This report covers a search among 14 crystals that contain lead for an effective hole mass of 0.243 mₑ within 0.010 mₑ. Each candidate is calculated separately with WC in SIESTA. Relaxation of the structures had been done separately with PBEsol.

The band gap of each candidate is known from earlier calculations and is listed below.

| candidate | structure | band gap (eV) |
|---|---|---|
| SrHf2PbO6 | Pmm2 | 3.4 |
| SrHfTiPbO6 | Pmmm | 2.3 |
| ZrSnPb2O6 | I4mm | 2.3 |
| ZrHfPb2O6 | I4mm | 2.1 |
| Mg4Pb4SeS7 | Cm | 1.3 |
| TiSnPb2O6 | P4mm | 1.7 |
| Cs2CdPbCl6 | P4/mmm | 1.1 |
| ZrTi2Pb3O9 | Cm | 2.1 |
| HfPbO3 | P4mm | 2.2 |
| PbZrO3 | P4mm | 2.1 |
| ZrSnPb2O6 | P4/mmm | 2.3 |
| ZrHfPb2O6 | P4mm | 2.1 |
| ZrPb3O5 | I4/mcm | 1.5 |
| ZrTiPb2O6 | I4mm | 2.2 |

In earlier results for crystals that contain lead, band gaps and effective hole masses mostly moved in the same direction: a larger band gap, a larger effective hole mass. This trend guides the selection here.

Mg4Pb4SeS7 is calculated first and gives 0.372 mₑ.

Since the result is above target, Cs2CdPbCl6 is chosen for its smaller band gap of 1.1 eV. It gives 0.239 mₑ.

This is the crystal that was looked for, and the search ends.